**Which of the crystals of space group Cm has the desired effective electron mass**

The aim of this search is to find which of 11 crystals of space group Cm has an effective electron mass of 0.293 mₑ, within 0.050 mₑ. The effective electron mass is calculated with PBE in CP2K for one candidate at a time. The crystal structures used here had been relaxed beforehand with PBEsol. Earlier calculations give the band gap for each candidate, as shown in the following table.

```
candidate   band gap (eV)
Al3InO6              3.20
CaAlTlN2             1.42
YSc3B2N6             2.09
Sc3AlBN5             0.77
Sc6AlInN8            0.52
GaIn4AsP4            0.45
Si5SnC6              0.91
SrHfTaNbO8           3.17
CaInTlN2             0.31
YAl2InO6             3.02
CaGaTlN2             0.57
```

The choice was guided by a trend seen in earlier results for crystals of space group Cm, namely that a larger band gap mostly comes with a larger effective electron mass.

As a starting point, SrHfTaNbO8 is calculated, giving an effective electron mass of 1.402 mₑ.

With the result too high, CaInTlN2 is chosen next for its smaller band gap of 0.31 eV. It gives 0.070 mₑ.

The last two results define a straight line that reaches the target at a band gap of about 0.79 eV. Of the candidates not yet calculated, Sc3AlBN5 (0.77 eV) is closest, and its result is 0.553 mₑ.

By a linear estimate from the last two runs, the target lies at a band gap of about 0.52 eV. The calculation for the nearest remaining candidate, Sc6AlInN8 with 0.52 eV, gives 0.342 mₑ.

Since this lies within the tolerance, the crystal in question is the one sought, and the search stops after four runs.